We want to know at which biaxial strain in the (0001) plane the density of Ti5C2N3 (R-3m) reaches 5.294 g/cm³, within 0.010 g/cm³. We answer this with GFN1-xTB calculations in tblite 0.8.0. Runs are available at -2, -1, 0, +1 and +2 % and at no other settings.

Starting at 0 %, we get a result of 5.357 g/cm³.

The value obtained so far is too high. Since stretching a crystal usually lowers its density, the next run uses +2 %, which gives 5.233 g/cm³.

A straight line through the last two runs reaches the target at about +1.0 %. The nearest available setting is +1 %, which gives 5.295 g/cm³.

That is within the tolerance, and the search stops here, after three runs in total.

The table below lists every run described above, in the order in which it was made.

| strain (%) | density (g/cm³) |
|---|---|
| 0 | 5.357 |
| 2 | 5.233 |
| 1 | 5.295 |